For MoSiSn (P3_212), the biaxial strain in the (0001) plane is sought at which the maximum zone-centre phonon frequency without LO shift equals 337 cm⁻¹ to within 1 cm⁻¹. The runs use PBEsol in VASP 6.6.1. Calculations can be done at -3, -2, -1 and 0 % and at no other setting.

At 0 %, the first run gives 334 cm⁻¹.

A value that is too low at the outermost setting leaves a single direction open. The search therefore continues with −1 % and obtains 337 cm⁻¹. The result lies close enough to 337 cm⁻¹, so the search stops after two runs.